# Finding the share of Hg replaced by Zn at which HgTe (zinc blende) reaches a target bulk modulus

We sought the share of Hg replaced by Zn at which the bulk modulus of HgTe (zinc blende) reaches 48.65 GPa, within 0.40 GPa, using PBEsol+D3(BJ)-ATM calculations in the unnamed plane-wave code. Only the settings 0, 25, 50, 75 and 100 % are accessible in the present set of runs.

The first run, at 100 %, gives 55.29 GPa.

50 % was tried next, because the first run, made at the end of the range of settings, gave a value that was too high and left candidates on one side only. It gave 50.91 GPa.

From a straight line through the two most recent points, the target lies at roughly 24 %. At 25 %, the closest setting available, we obtain 48.93 GPa.

The result agrees with the target of 48.65 GPa within the tolerance, so the search stopped here.

All calculations from this search appear in the following table, in the order in which they were run.

```
share replaced (%)  bulk modulus (GPa)
100                              55.29
50                               50.91
25                               48.93
```